# A target maximum zone-centre phonon frequency without LO shift among crystals that contain hafnium

Which of 12 crystals that contain hafnium has a maximum zone-centre phonon frequency without LO shift of 194 cm⁻¹, to within 20 cm⁻¹? We calculate the maximum zone-centre phonon frequency without LO shift with MACE-MPA-0 in MACE, one candidate at a time. For reference, the table below lists the mean nearest-neighbour distance of every candidate, taken from earlier calculations.

| candidate | mean nearest-neighbour distance (Å) |
|---|---|
| HfZn5Ni (P4/mmm) | 2.569 |
| Zr2HfCN2 (P-3m1) | 2.276 |
| HfSi7C8 (P3m1) | 1.918 |
| BaSrHfSnO6 (Pmmm) | 2.247 |
| HfTi2C2 (P6_3/mmc) | 2.147 |
| HfCrC (Pnma) | 2.043 |
| HfTaGe2 (P4/mmm) | 2.654 |
| ZrHfTi2Si4 (Pm) | 2.522 |
| HfTiSe4 (I-4m2) | 2.574 |
| HfCo6Si6 (P6/mmm) | 2.363 |
| Zr3HfSi4O4 (I4mm) | 2.264 |
| HfAu2PbO4 (P-3m1) | 2.102 |

Among crystals that contain hafnium, a larger mean nearest-neighbour distance has mostly gone together with a lower maximum zone-centre phonon frequency without LO shift in earlier results, and we use this to choose.

The first candidate is HfAu2PbO4, with a maximum zone-centre phonon frequency without LO shift of 503 cm⁻¹.

The value exceeds the target, so we turn to a crystal with a larger mean nearest-neighbour distance. For ZrHfTi2Si4, at 2.522 Å, the result is 384 cm⁻¹.

The result lies above the target. We therefore move to HfTaGe2, with a larger mean nearest-neighbour distance of 2.654 Å, and obtain 203 cm⁻¹.

Since the result lies within the tolerance, this is the crystal sought and no further candidates need checking.